I looked for a crystal among 11 crystals of space group Cm with a maximum zone-centre phonon frequency without LO shift of 1087.21 cm⁻¹, give or take 20.00 cm⁻¹. Each candidate was calculated in turn with SevenNet-0 in SevenNet.

Earlier calculations already give the mean nearest-neighbour distance for all candidates. Here they are:

| candidate | mean nearest-neighbour distance (Å) |
|---|---|
| Al2SiGeO7 | 1.7136 |
| Hg5Se2S3 | 2.6214 |
| TiSiC2 | 1.9374 |
| AlIn5Sb6 | 2.8157 |
| Sc2Al3InCd3O12 | 2.0005 |
| MgMnGe2N4 | 1.8973 |
| AlIn4BiP4 | 2.5444 |
| AlIn2As3 | 2.5786 |
| Al3Ga4InN8 | 1.9416 |
| Si7Ge4Sn | 2.4096 |
| Al2In3BN6 | 1.8672 |

In earlier results for crystals of space group Cm, the maximum zone-centre phonon frequency without LO shift is mostly lower when the mean nearest-neighbour distance is larger. This trend guides the choice.

The first candidate is TiSiC2, and its maximum zone-centre phonon frequency without LO shift comes out as 769.34 cm⁻¹.

That is too low, so next is a crystal with a smaller mean nearest-neighbour distance: Al2SiGeO7, with 1.7136 Å. It gives 1082.06 cm⁻¹.

That matches the target of 1087.21 cm⁻¹ within the tolerance, so this crystal is the one, found after two runs.